The search seeks, among 10 crystals of space group F-43m, one with a maximum zone-centre phonon frequency without LO shift of 148.2 cm⁻¹ to within 30.0 cm⁻¹, calculating each candidate in turn with SevenNet-0 in SevenNet 0.13.0. Earlier calculations provide the mean nearest-neighbour distance for every candidate, as shown below.

| candidate | mean nearest-neighbour distance (Å) |
|---|---|
| ZnIn4CdO8 | 2.16 |
| MgFePbH6 | 1.77 |
| NiCu2Ag | 2.57 |
| NbTeS | 2.60 |
| NbCo4W | 2.50 |
| BaNaHfNbO6 | 2.21 |
| LiYRhSb | 2.89 |
| TaCoW2 | 2.71 |
| V4AlTe8 | 2.67 |
| TaNbW2 | 2.81 |

The choice is guided by earlier results for crystals of space group F-43m, in which the maximum zone-centre phonon frequency without LO shift is mostly lower where the mean nearest-neighbour distance is larger. Starting with BaNaHfNbO6, the result is 824.8 cm⁻¹. The value is too high. V4AlTe8 is calculated next, because its mean nearest-neighbour distance of 2.67 Å is larger. The result is 269.7 cm⁻¹. A straight line through the last two results puts the target at a mean nearest-neighbour distance of about 2.77 Å. Of those left, TaNbW2 comes nearest (2.81 Å) and gives 161.8 cm⁻¹. This crystal meets the criterion, and the search concludes after three runs.